# Dependence of the lattice parameter c of LuNbSe2O2 (P-4m2) on pressure, with a search for a set value

The aim is to find the pressure that brings the lattice parameter c of LuNbSe2O2 (P-4m2) to 8.809 Å within 0.010 Å, using LDA calculations performed in VASP. The available runs are restricted to the settings 0, 2, 4 and 8 GPa.

The initial run is made at 0 GPa and gives 8.920 Å.

The last value was too high. Because pressure usually shortens the lattice parameters, the search continued at 2 GPa, where the value is 8.815 Å. This lies within the tolerance, and the search is complete after two runs.